There are 8 crystals of space group Pm to choose from, and the one wanted has a band gap of 1.6 eV, to within 0.1 eV. Its band gap is found by calculations with PBE in CP2K, done for one candidate after another. For the relaxation of the crystal structures, PBEsol was used, a different method from the one behind these values.

For every candidate, the mean atomic mass is already available, as shown below.

\begin{tabular}{lr}
\hline
candidate & mean atomic mass (u) \\
\hline
Pd4Ir4Si5Ge3 & 97.05 \\
Al3Ga2InP6 & 43.42 \\
Si3GeC4 & 25.62 \\
HfTiW2Si4 & 88.30 \\
Sc2Zn2AlGaO8 & 31.81 \\
MgZn7Se8 & 69.61 \\
ZrIrMo2Si4 & 73.46 \\
K8ZnHgAs2P2 & 56.47 \\
\hline
\end{tabular}

Among crystals of space group Pm, the band gap has mostly been found to decrease as the mean atomic mass becomes higher in earlier results, so this helped decide which candidate to try next.

The search starts with MgZn7Se8, which gives 1.4 eV. This is too low, so the next candidate has a lower mean atomic mass: K8ZnHgAs2P2, with 56.47 u. It gives 0.9 eV. Here the rule of thumb fails, because the result for K8ZnHgAs2P2 moved away from the target. The mean atomic mass alone does not decide the outcome, so the search continues. Since the result is below the target, a crystal with a lower mean atomic mass is chosen next. This is Al3Ga2InP6, whose mean atomic mass is 43.42 u, and it gives 1.6 eV. Al3Ga2InP6 reaches the target, with a value of 1.6 eV. In total, three runs were needed.